# Picking one of the crystals that contain tin by its band gap

The target is a band gap of 1.22 eV, with a tolerance of 0.10 eV. There are 15 crystals that contain tin to choose from. We calculate them one at a time, with vdW-DF-cx in SIESTA 5.4.2. The structures used here were not relaxed with the same method. They were relaxed beforehand with PBEsol. The mean atomic mass does not need to be calculated. The table below gives it for every candidate.

| candidate | structure | mean atomic mass (u) |
|---|---|---|
| CdSnO3 | R-3 | 55.82 |
| Cs2SnBr6 | Fm-3m | 95.99 |
| Ge2SnO6 | C2 | 40.00 |
| Ni2CuAg3Sn2 | Pm | 92.75 |
| CdCuAgSnSe4 | I-4 | 89.80 |
| GeSnPb3 | Cm | 162.59 |
| Sr2HfSnO6 | P4/mmm | 56.84 |
| Ba4Zr3SnO12 | P4/mmm | 56.68 |
| SiSn | I-4m2 | 73.40 |
| Ni3Sn2IN | R3m | 79.20 |
| Cu2HgSnTe4 | Fmm2 | 119.60 |
| Hf3Si2Ge2SnO16 | Pmm2 | 46.32 |
| CdSnPbS3 | P3m1 | 89.08 |
| Ca2TiSnO6 | P4/mmm | 34.27 |
| Cs2SnCl6 | Fm-3m | 66.36 |

Here is a useful pattern from earlier results. Among crystals that contain tin, the band gap is mostly smaller when the mean atomic mass is higher. This guides the search.

The first candidate is Ba4Zr3SnO12. Its band gap comes out as 2.67 eV.

The result is above what we want. We turn to Cs2SnBr6, which has a higher mean atomic mass of 95.99 u. Its calculation gives 1.24 eV.

This crystal is the one we wanted. The search ends after two runs.